Question: at which share of S replaced by Se does the formation energy of LiS (P6_3/mmc) reach −1.041 eV/atom, within 0.005 eV/atom? Answered with r2SCAN calculations in GPAW. Calculations can be done at 0, 25, 50, 75 and 100 % only.

At 25 % the calculation gives −1.056 eV/atom. The value is below the target, and the direction is not yet known. Second run at 0 % gives −1.084 eV/atom. From a linear estimate, the target lies at about 38 %. Running the nearest setting, 50 %: −1.032 eV/atom. The search ends without a match. 25 % and 50 % are neighbours among the available settings, and their results bracket −1.041 eV/atom without either falling within the tolerance. Closest is 50 %, with −1.032 eV/atom. Linear interpolation puts the target at about 41 %.